The electron affinity is calculated with PBEsol in GPAW 26.7.0 for one candidate at a time, until one of 9 films with (110) faces that contain silicon gives 3.89 eV within 0.07 eV. Relaxation of the crystal structures had been carried out with PBE in advance. Values of band gap already calculated for the candidates are collected in the following table.

| candidate | crystal structure | film | band gap (eV) |
|---|---|---|---|
| HfSiO4(110) | I4_1/amd | 11.7 Å | 4.4 |
| SiO2(110) | C222_1 | 4.4 Å | 5.4 |
| LiSi2N3(110) | Cmc2_1 | 13.8 Å | 3.7 |
| Y2Si2O7(110) | C2/m | 16.3 Å | 4.2 |
| SiSn(110) | zinc blende | 8.6 Å, H-capped | 1.1 |
| SiC(110) | zinc blende | 10.9 Å, H-capped | 1.7 |
| Si(110) | diamond | 17.4 Å, H-capped | 0.7 |
| SiS2(110) | I-42d | 14.0 Å | 2.5 |
| In2Si2O7(110) | C2/m | 15.7 Å | 2.1 |

For films with (110) faces that contain silicon, earlier calculations indicate that the electron affinity is mostly smaller where the band gap is larger. Candidates are selected with this in mind. The first candidate is Y2Si2O7(110), with an electron affinity of 2.14 eV. Too low. A smaller band gap is chosen next, that of SiSn(110) (1.1 eV), which yields 3.49 eV. The result is too low. Si(110), whose band gap is smaller at 0.7 eV, follows and gives 3.86 eV. This matches 3.89 eV within the tolerance, so the search is concluded with this crystal.